We want to find the biaxial strain in the (0001) plane at which the density of Ru (hcp) comes to 12.57 g/cm³, to within 0.02 g/cm³, and use EAM calculations in LAMMPS for this purpose. We cannot choose the setting freely, because runs are possible only at -3, -2, -1 and 0 %.

We start at -3 % and obtain 12.67 g/cm³. As stretching a crystal usually lowers its density, and the present value is too high, the search moves towards -2 %. With this setting we obtain 12.58 g/cm³. With this value inside the tolerance, the search is complete after two runs.